Dependence of the density of KNaO (half-Heusler) on the pressure

The question here is which pressure gives KNaO (half-Heusler) a density of 2.95 g/cm³, within 0.04 g/cm³. It is answered by a series of PBE calculations in GPAW. Calculations are available only at the settings 0, 5, 10, 15 and 20 GPa.

At 20 GPa, the first calculation yields 3.10 g/cm³. At this stage the value was too high. It is known that pressure raises the density. The search therefore turned to 10 GPa, and the result was 2.78 g/cm³. A straight line through the last two runs reaches the target at about 15.3 GPa. The nearest available setting is 15 GPa, which gives 2.95 g/cm³. This meets the target of 2.95 g/cm³ within the tolerance, and the search concludes after three runs.